This section determines, by PET-MAD-S 1.6 calculations in UPET, the pressure that brings the mean nearest-neighbour distance of InN (wurtzite) to 2.155 Å within 0.001 Å. The set of permitted settings is restricted to 0, 1.5, 3 and 4.5 GPa.

Starting at 0 GPa, the result is 2.159 Å. Present result: too high. Relevant relation: pressure usually brings the atoms closer together. Next setting: 3 GPa. Result at 3 GPa: 2.144 Å.

Assuming a straight line through the last two results, the target lies near 0.8 GPa. The run is made at the closest available setting, 1.5 GPa, and gives 2.152 Å. The target 2.155 Å is bracketed by the results for the adjacent settings 0 GPa and 1.5 GPa, and neither result is within the tolerance. Of the two, 1.5 GPa comes closer, at 2.152 Å. Interpolating linearly, the target would be reached near 0.9 GPa.